Share of Cl replaced by H and the mean nearest-neighbour distance of LiCl (rock salt)

The task is to locate the share of Cl replaced by H for which the mean nearest-neighbour distance of LiCl (rock salt) equals 1.9939 Å, with a tolerance of 0.0300 Å. All runs use PBE in Quantum ESPRESSO. Calculations are available only at 0, 25, 50, 75 and 100 %, so the question can be answered only for these settings.

The first run, at 25 %, gives 2.5002 Å. With the result above the target and no direction yet known, a second run at 0 % is needed. It gives 2.5746 Å.

Reversing direction after the wrong step, the next run is made at 75 % and yields 2.2601 Å. Since the last step did not go far enough, the setting is moved further in the same direction, to 100 %, where the result is 2.0043 Å. In total four runs were needed, as this result falls within the tolerance.